We look for the pressure at which Ti2CS (P6_3/mmc) has a lattice parameter a of 3.1780 Å, within 0.0020 Å, and run revTPSS calculations in VASP to find it. We pick the answer from 0, 2, 4 and 8 GPa, because those are the only settings we can run.

We start at 0 GPa and get 3.1903 Å. So far the result is too high. We know that pressure usually shortens the lattice parameters, so the next run uses 4 GPa and gives 3.1675 Å. From the last two runs, a linear estimate gives about 2.2 GPa. The nearest setting we can use is 2 GPa, and it gives 3.1787 Å. With this result inside the tolerance, the search is complete.

For reference, the next table shows each run from this page in the order in which it was made.

```
pressure (GPa)   a (Å)
0               3.1903
4               3.1675
2               3.1787
```